Finding the thickness of a film with (11-20) faces at which InN (wurtzite) reaches a given mean nearest-neighbour distance

The problem is to find the thickness of a film with (11-20) faces at which the mean nearest-neighbour distance of InN (wurtzite) reaches 2.0665 Å, within 0.0030 Å. Calculations with PBE in Quantum ESPRESSO are used to answer it. Calculations are available only at the following settings: 3.6, 5.4, 7.2 and 9 Å.

We begin at 5.4 Å, which yields 2.1095 Å. The result lies above the target. To learn in which direction to move, we make a second run at 7.2 Å and obtain 2.1172 Å. The result moved away from the target. A run on the opposite side, at 3.6 Å, yields 2.0677 Å. This lies within the tolerance of the target, and the search ends here after three runs.